# Search over strain along [0001] under uniaxial stress for a target volume per atom in Li2TiWO6 (R3)

At which strain along [0001] under uniaxial stress does the volume per atom of Li2TiWO6 (R3) come to 10.68 Å³, within 0.01 Å³? MACE-MPA-0 calculations in MACE 0.3.16 were used to find out. No runs could be made outside the settings -2.4, -1.2, 0, +1.2 and +2.4 %.

A first calculation at +1.2 % returned 10.61 Å³.

It was known that stretching a crystal usually gives it more volume. As the current value was too low, the search moved to +2.4 %, which gave 10.68 Å³. This was within the tolerance, and the search ended after two runs.